We now use the unnamed code and PBEsol to find out at what share of O replaced by S the band gap of Ag2O (Pn-3m) comes to 0.374 eV, allowing a tolerance of 0.080 eV. Each calculation has to use one of the settings listed here: 0, 25, 50, 75 and 100 %.

Our first calculation is at 100 %. The result is 1.647 eV.

Our first run sat at one end of the range of settings, and the value it gave was too high. The only way forward is towards the other end, so we try 75 % next and obtain 1.144 eV.

The last two runs define a straight line, which crosses the target near 37 %. The closest setting on offer is 25 %. It gives 0.361 eV.

This is near enough to 0.374 eV, so we stop after three runs.